The goal is a volume per atom of 11.852 Å³, within 0.009 Å³, for BP (zinc blende), and the setting we vary is the strain along [001] under uniaxial stress. All runs use optB88-vdW in SIESTA. The settings open to us are -2.4, -1.6, -0.8 and 0 %, and no runs are possible in between.

A first run at −0.8 % comes out at 11.975 Å³. Our current value is too high. Physics points the way here: stretching a crystal usually gives it more volume. Following that, we moved to −2.4 % and obtained 11.855 Å³. With that, the result sits within the tolerance of the target, and the search closes after two runs.